# Selecting a crystal with a target minimum direct gap from films that contain scandium

Among 12 films that contain scandium, the search is for a crystal with a minimum direct gap of 0.748 eV, within 0.090 eV, and the candidates are taken one by one and calculated with PBEsol using Quantum ESPRESSO.

For each of the candidates, the mean nearest-neighbour distance is known from previous calculations, as summarised in the table that follows.

| candidate | crystal structure | film | mean nearest-neighbour distance (Å) |
|---|---|---|---|
| ScN(001) | rock salt | 4.5 Å | 2.114 |
| Sc2SnS2O3(001) | – | 10 Å, S at the surface | 2.146 |
| YScN2(010) | C2/m | 6.6 Å | 2.116 |
| Y6Sc3Al3Se4O14(11-20) | – | 8 Å, Se at the surface | 2.046 |
| ScNbO4(100) | Pmn2_1 | 8.5 Å | 1.891 |
| Y2Sc3N5(110) | I4/mmm | 4.7 Å | 2.162 |
| ScAlN2(11-20) | P3m1 | 8.3 Å | 1.901 |
| Sc2GeTe2Se2(100) | Imm2 | 8.4 Å | 2.656 |
| ScZnAlO4(11-20) | R3m | 4.9 Å | 1.849 |
| Sc2O3(11-20) | R3m | 8.5 Å | 1.984 |
| YScInN3(110) | I4mm | 7.0 Å | 2.234 |
| Ba9Sc2GaN9(0001) | – | 8 Å, Sc at the surface | 2.291 |

Among films that contain scandium, a larger mean nearest-neighbour distance has mostly gone together with a smaller minimum direct gap in earlier results, which provides a guide for the search.

For the first candidate, ScNbO4(100), the result is 2.515 eV.

The result lies above the target, so the next candidate should have a larger mean nearest-neighbour distance. This is YScInN3(110), whose mean nearest-neighbour distance is 2.234 Å, and it yields 0.881 eV.

A straight line through the last two results puts the target at a mean nearest-neighbour distance of about 2.262 Å. Among the remaining candidates, Ba9Sc2GaN9(0001) comes nearest, with 2.291 Å, and it gives 0.696 eV.

With this result, the crystal in question is identified as the one that was sought, after three runs in total.